For FeSi (CsCl type), the volume per atom is varied until the pressure equals -7.8 GPa within 1.0 GPa. All runs use PBE in VASP. Calculations are possible at 10.079, 10.289, 10.501, 10.552, 10.709 and 10.919 Å³ and at no other setting.

At 10.079 Å³, the first result is 11.0 GPa.

The value so far is too high. Since a smaller volume means a higher pressure, 10.289 Å³ was run next. It gave 5.5 GPa.

A straight line through the two latest results meets the target at about 10.797 Å³. The setting 10.709 Å³ is taken as nearest and gives -4.3 GPa.

A straight line through the last two runs reaches the target at about 10.859 Å³. The nearest available setting, 10.919 Å³, gives -8.4 GPa.

This is within the tolerance of the target, and the search ends.

The runs are collected in the following table, in the order in which they were carried out.

| volume per atom (Å³) | pressure (GPa) |
|---|---|
| 10.079 | 11.0 |
| 10.289 | 5.5 |
| 10.709 | -4.3 |
| 10.919 | -8.4 |